The runs below seek the pressure at which Ti4AlSiC2 (Pm) has a density of 4.501 g/cm³, within 0.020 g/cm³. All of them were carried out with PBEsol in Quantum ESPRESSO. Calculations in this data set can be run only at 0, 5, 10, 15 and 20 GPa, and no intermediate settings are available.

The first run, at 0 GPa, gives 4.297 g/cm³. The value so far was too low, and since pressure raises the density, the search moved to 10 GPa, which gave 4.549 g/cm³. The results at 0 GPa and 10 GPa bracket the target. The next calculation is therefore done at 5 GPa, in between, and yields 4.428 g/cm³. Although the target of 4.501 g/cm³ lies between the results of 5 GPa and 10 GPa, which are neighbours among the available settings, neither result is within the tolerance, so no setting was found. Of the two, 10 GPa is closer, at 4.549 g/cm³, and a straight line through both results reaches the target near 8.0 GPa.